**The minimum direct gap of MgIn2O4 (spinel) as a function of pressure**

At what pressure does the minimum direct gap of MgIn2O4 (spinel) reach 2.091 eV within 0.020 eV? Runs with PBEsol in GPAW settle this. Calculations are available only at 0, 5, 10 and 15 GPa, so the answer must be chosen from these settings.

At 10 GPa, the starting point, the result is 2.221 eV. The value is above the target. As a single point gives no direction, the next run is at 0 GPa, which yields 1.919 eV. From a linear estimate based on the last two runs, the target should lie near 5.7 GPa. The run at 5 GPa, the nearest available setting, gives 2.079 eV. This agrees with the target of 2.091 eV within the tolerance, so the search ends after three runs.